# Searching crystals of space group R-3m for a wanted elastic constant C44

We have 12 crystals of space group R-3m. We want one with an elastic constant C44 of 205 GPa, give or take 8 GPa. Each candidate is calculated in turn with PET-OMat-S in UPET.

The mean nearest-neighbour distance of every candidate is known from earlier calculations. Here they are.

```json
[
  {"candidate": "Al2NiCu5", "mean nearest-neighbour distance (Å)": 2.496},
  {"candidate": "Hf3TaC4", "mean nearest-neighbour distance (Å)": 2.287},
  {"candidate": "Fe4Rh", "mean nearest-neighbour distance (Å)": 2.470},
  {"candidate": "Cs4NbBiCl12", "mean nearest-neighbour distance (Å)": 2.775},
  {"candidate": "Mn2InNi4Sb", "mean nearest-neighbour distance (Å)": 2.591},
  {"candidate": "Li4NiRu3O8", "mean nearest-neighbour distance (Å)": 2.080},
  {"candidate": "Ag2SeS", "mean nearest-neighbour distance (Å)": 2.676},
  {"candidate": "Y6ScInN8", "mean nearest-neighbour distance (Å)": 2.406},
  {"candidate": "Si5GeN8", "mean nearest-neighbour distance (Å)": 1.827},
  {"candidate": "Al8Si5B", "mean nearest-neighbour distance (Å)": 2.441},
  {"candidate": "CdFe2Co4Si", "mean nearest-neighbour distance (Å)": 2.390},
  {"candidate": "CoPd6Pt", "mean nearest-neighbour distance (Å)": 2.652}
]
```

Earlier results on crystals of space group R-3m help here. Where the mean nearest-neighbour distance is larger, the elastic constant C44 is mostly lower. The next candidate is chosen on this basis.

The search begins with Al2NiCu5, which gives 37 GPa.

We are below the target. We pick a crystal with a smaller mean nearest-neighbour distance. That is Si5GeN8, with 1.827 Å, and it gives 207 GPa.

This crystal is the one sought. The search took two runs.